# Search over biaxial strain in the (001) plane for a set density in RuB2 (Pmmn)

The aim is to find the biaxial strain in the (001) plane at which the density of RuB2 (Pmmn) reaches 7.584 g/cm³, to within 0.010 g/cm³. Calculations with PBEsol in the unnamed plane-wave code are used for this. The choice of setting is confined to 0, +0.8, +1.6 and +2.4 %.

First run: 7.395 g/cm³ at +2.4 %. So far the value is too low. It is known that stretching a crystal usually lowers its density. Accordingly, +1.6 % is tried next and gives 7.490 g/cm³. A straight line through the last two runs reaches the target at about +0.81 %. The nearest available setting is +0.8 %, which gives 7.584 g/cm³. This is within the tolerance, so the search ends.